## Exercise: adjusting the shear strain between [11-20] and [0001] to set the mean nearest-neighbour distance of Li (R-3m)

The task is to find the shear strain between [11-20] and [0001] at which Li (R-3m) has a mean nearest-neighbour distance of 3.0699 Å, within 0.0020 Å. The calculations are carried out with MEAM in LAMMPS. Calculations are possible at 0, +1.12, +2.25 and +3.38 %, but not at any setting in between.

We start at 0 %, which gives 3.1084 Å. At the extreme setting the value is too high. With no setting further out to try, the search has to continue on the opposite side, and +1.12 % is the next candidate. Its result is 3.0961 Å.

A linear estimate from the last two runs puts the target at about +3.5 %. The nearest setting we can use is +3.38 %, giving 3.0691 Å. This result is close enough to the target, so no further runs are needed.